### A search among crystals of space group C2/m that contain tungsten for a given density

This search covers 14 crystals of space group C2/m that contain tungsten. We seek a density of 20.4 g/cm³ within 0.3 g/cm³. Each candidate is calculated in turn with EAM in LAMMPS. The table lists the mean atomic mass of each candidate, which is already known.

```
candidate  mean atomic mass (u)
WMo                      139.90
Pt6WMo2                  171.80
TiW3                     149.85
W2Mo5                    121.06
W3Mo4                    133.62
WMo4                     113.53
TaW4                     183.26
Ta2W3                    182.68
Ta3W4                    182.60
WMo5                     110.60
Ti2W5                    144.99
ReW4                     184.31
W5Mo2                    158.73
TaW7                     183.48
```

The choice follows a trend from earlier results for crystals of space group C2/m that contain tungsten: where the mean atomic mass is higher, the density is mostly higher. For Ti2W5, the first candidate, the density is 14.8 g/cm³. Since this is too low, a crystal with a higher mean atomic mass is taken next: ReW4, with a mean atomic mass of 184.31 u, which gives 20.2 g/cm³. This is the crystal sought. In total, two runs were made.